Here, PBEsol calculations in Quantum ESPRESSO locate the share of Al replaced by Ga that gives Al2O3 (R3m) a volume per atom of 9.334 Å³ to within 0.060 Å³. Runs are possible at 0, 25, 50, 75 and 100 % only.

A first run at 100 % returns 10.274 Å³.

The first result, from a setting at the end of the range, lies above the target. The remaining settings all lie on one side, and the search picks 75 % from them. This run returns 10.048 Å³.

The step went the right way and stopped short, so the run at 25 %, further along, follows and gives 9.351 Å³.

This lies within the tolerance, so the search stops here.